# Finding the pressure that gives ZrTi2Pb3O9 (Cmmm) a chosen volume per atom

The goal here is to find the pressure at which ZrTi2Pb3O9 (Cmmm) has a volume per atom of 12.83 Å³, within 0.03 Å³. We answer this with r2SCAN, using the unnamed code. Calculations are available at 0, 2, 4, 6 and 8 GPa and at no other settings.

The search begins with a run at 0 GPa, which gives 12.98 Å³. To correct a value that is too high, we use the fact that pressure lowers the volume per atom. This leads to 2 GPa, and the run gives 12.83 Å³. With this result close enough to 12.83 Å³, the search ends after two runs.